The aim is to identify which of 9 crystals that contain titanium has a volume per atom of 11.1 Å³, within 0.5 Å³. The volume per atom is calculated for one candidate at a time with PBE in VASP 6.6.1. The table below lists the candidates together with their mean atomic mass, which is available beforehand.

| candidate | structure | mean atomic mass (u) |
|---|---|---|
| TiC2 | I4/mmm | 24.0 |
| TiSeF2 | P4/mmm | 41.2 |
| TiSnTe3 | R-3m | 109.9 |
| LaTiH3 | P4/mmm | 38.0 |
| TiMoSe4 | P-3m1 | 76.6 |
| TiIrSi4 | P4/mmm | 58.7 |
| Ti2GaS3 | P1 | 43.6 |
| MgTi2N2 | P-3m1 | 29.6 |
| TiRuC4N4 | Cmm2 | 25.3 |

Earlier results for crystals that contain titanium show that those with a higher mean atomic mass mostly have a larger volume per atom. This is used to guide the choice of candidates.

The search begins with Ti2GaS3, giving 17.3 Å³.

Since the value was above the target, TiC2 was tried next, with a lower mean atomic mass of 24.0 u. The result was 9.6 Å³.

A straight line through the last two results put the target at a mean atomic mass of about 27.8 u. Of the remaining candidates, MgTi2N2 came nearest (29.6 u) and gave 14.6 Å³.

A linear estimate from the last two points places the target near a mean atomic mass of 25.7 u. The closest remaining candidate is TiRuC4N4, at 25.3 u, which yielded 13.7 Å³.

After four runs, the search was concluded. According to the guiding rule and the values computed so far, a suitable crystal would be expected to have a mean atomic mass in the range from 24.0 u to 25.3 u. None of the remaining candidates lies in this range. Of the crystals examined, TiC2 came closest, with 9.6 Å³.